The question is which of 8 crystals of space group R-3m that contain nitrogen has a mean nearest-neighbour distance of 2.150 Å, within 0.010 Å. The mean nearest-neighbour distance is calculated for one candidate at a time with optB88-vdW in CP2K 2026.2. Values of mean atomic mass, already available for each candidate, are as follows.

| candidate | mean atomic mass (u) |
|---|---|
| HfTi3N4 | 47.3 |
| LuGaN2 | 68.2 |
| GaAlN2 | 31.2 |
| ZrNCl | 46.9 |
| MgCN2 | 16.1 |
| HfNCl | 76.0 |
| ScInN2 | 46.9 |
| ZrRuN2 | 55.1 |

In earlier results for crystals of space group R-3m that contain nitrogen, the mean nearest-neighbour distances and mean atomic masses mostly rise together: a higher mean atomic mass goes with a larger mean nearest-neighbour distance. The search draws on this. Beginning with LuGaN2, the calculation yields a mean nearest-neighbour distance of 2.249 Å. Since the value exceeds the target, the next candidate should have a lower mean atomic mass. The calculation for ZrRuN2, whose mean atomic mass is 55.1 u, gives 2.205 Å. To bring the result down, a candidate with a lower mean atomic mass is needed. The next calculation is for HfTi3N4, with a mean atomic mass of 47.3 u, and gives 2.156 Å. This lies within the tolerance, and the crystal is accordingly the one being looked for.